The question is which pressure brings the lattice parameter a of RbI (rock salt) to 6.99 Å, within 0.02 Å. Calculations with PBEsol in VASP 6.6.1 answer it. The set of possible settings is limited to 0, 1, 2 and 4 GPa.

Run one is at 1 GPa. It gives 7.12 Å.

So far the result is too high. Since pressure usually shortens the lattice parameters, the next setting is 2 GPa. It gave 6.99 Å. This is within the tolerance. The search ends.